The task is to find, among 10 films with (11-20) faces, a crystal whose electron affinity is 0.6 eV within 0.1 eV. We use PW91 in SIESTA and calculate one candidate after the other. The structures used here come from an earlier relaxation with PBEsol.

From earlier calculations we already know the band gap of every candidate. Here they are:

```json
[
  {"candidate": "AlBN2(11-20)", "crystal structure": "R3m", "film": "7.1 Å", "band gap (eV)": 1.979},
  {"candidate": "Mg2Zn3Se2S3(11-20)", "crystal structure": "R3m", "film": "7.9 Å", "band gap (eV)": 2.915},
  {"candidate": "TiSiC2(11-20)", "crystal structure": "P6_3mc", "film": "8.1 Å", "band gap (eV)": 0.602},
  {"candidate": "PtTeSe(11-20)", "crystal structure": "P3m1", "film": "3.9 Å", "band gap (eV)": 0.179},
  {"candidate": "Pb5TeSeS3(11-20)", "crystal structure": "R3m", "film": "8.6 Å", "band gap (eV)": 1.178},
  {"candidate": "Hf2NiPtSn2(11-20)", "crystal structure": "R3m", "film": "4.4 Å", "band gap (eV)": 0.330},
  {"candidate": "AlInP2(11-20)", "crystal structure": "R3m", "film": "4.0 Å", "band gap (eV)": 2.075},
  {"candidate": "ZnSnSbAs(11-20)", "crystal structure": "R3m", "film": "8.5 Å", "band gap (eV)": 0.295},
  {"candidate": "AlInSe3(11-20)", "crystal structure": "R3c", "film": "10.0 Å", "band gap (eV)": 0.877},
  {"candidate": "LaYO3(11-20)", "crystal structure": "P3m1", "film": "5.7 Å", "band gap (eV)": 3.038}
]
```

Earlier results for films with (11-20) faces show that those with a larger band gap mostly have a smaller electron affinity. We use this to guide the choice.

Starting with Hf2NiPtSn2(11-20), we get an electron affinity of 3.7 eV.

Too high. Next is LaYO3(11-20), whose band gap is larger, at 3.038 eV. Its result is 0.6 eV.

We are within the tolerance now, so the search stops here with this crystal after two runs.